Question: which number of layers brings the minimum direct gap of HfSe2 (CdI2 type) to 1.461 eV, within 0.004 eV? Method: PBE+D3(BJ) in VASP. The choice of setting is limited to 1, 2, 3 and 5 layers.

The search starts at 2 layers. The result there is 1.417 eV. The value is below the target. A second run at 5 layers is needed to find the direction. It gives 1.379 eV. Moving that way made things worse. The other side is tried next, at 1 layer. The result is 1.460 eV. This lies close enough to the target of 1.461 eV. The search stops after three runs.